Among 11 crystals of three elements, one with an effective hole mass of 0.77 mₑ is wanted. Results within 0.04 mₑ count as a match. The effective hole mass comes from r2SCAN+D3(BJ) calculations in the unnamed code, done for one candidate after another.

Earlier calculations give the band gap for every candidate. We collect them in the following table.

```
candidate,structure,band gap (eV)
Mo4Se7S,Pm,0.9
Ba2HfSe4,I4/mmm,0.8
ZnSiN2,P3m1,1.3
B2PN,P-6m2,0.6
LiBiO2,P-6m2,1.4
CdSnP2,I-42d,0.9
Hf3Se2S4,C2/m,1.1
ZrZnO3,C2/m,3.8
SiGe3S8,I-42m,1.5
LiScO2,R-3m,4.4
BiSb3Te6,Pm,0.4
```

Among crystals of three elements, a larger band gap mostly goes with a larger effective hole mass. This is known from earlier results. It helps us choose the next candidate.

The search begins with SiGe3S8. Its effective hole mass is 1.00 mₑ.

This is too high. The next choice is B2PN, which has a smaller band gap of 0.6 eV. Its result is 0.11 mₑ.

I drew a straight line through the last two results. It meets the target at a band gap of roughly 1.3 eV. ZnSiN2 is nearest to this, with 1.3 eV, and gives 0.76 mₑ.

The result lies within the tolerance. This crystal is the answer, found after three runs.